# The minimum direct gap across crystals of space group Pmm2 and a match to the target

To find which of 13 crystals of space group Pmm2 has a minimum direct gap within 0.08 eV of 2.44 eV, I calculated the candidates in turn with r2SCAN, using VASP 6.6.1. From earlier calculations, the volume per atom of each candidate is already known:

```
candidate,volume per atom (Å³)
NbPb2BiO6,16.949
AlGa3P4,20.317
Zn3HgSe2S2,22.646
CaMgAsBr,32.486
KLaTi2O6,11.968
BaCaTi2O6,12.327
CaMgAsCl,24.338
Zn8Te7Se,27.770
Ga2SbP,24.283
Zr2SnPbO6,14.541
Zn2Cd4Te5Se,31.849
Al4Sb2AsP,25.364
CaMgAsI,36.443
```

Among crystals of space group Pmm2, a larger volume per atom has mostly gone with a smaller minimum direct gap in earlier results. I let that steer which candidate to try.

1. I began with AlGa3P4 and found a minimum direct gap of 1.92 eV.
2. Too low. Next I took Zr2SnPbO6, whose volume per atom is smaller (14.541 Å³), and got 2.02 eV.
3. As the last result was too low, the search moved to a smaller volume per atom and took KLaTi2O6 (11.968 Å³), giving 2.45 eV.

So this one fits, and I did not need to look further.